This part of the data set asks at which share of P replaced by As the volume per atom of BP (zinc blende) reaches 12.37 Å³, within 0.10 Å³. The answer comes from calculations with PBEsol in VASP. Calculations exist at 0, 25, 50, 75 and 100 %. Settings in between were not run.

The first run, at 100 %, gives 13.63 Å³.

The first run used a setting at one end of the available range, and its value came out too high. Only settings on one side of it remain, so the next run uses 75 %. It gives 13.08 Å³.

Drawing a straight line through the last two results puts the target near 43 %. The closest setting that can be used is 50 %, and it gives 12.55 Å³.

Moving further in the same direction, the run at 25 % gives 12.04 Å³.

Between the neighbouring settings 25 % and 50 %, the result passes through the target of 12.37 Å³. Neither of the two results is within the tolerance, however, so no setting is accepted. The closest result comes from 50 % and is 12.55 Å³. A linear estimate places the target at about 41 %.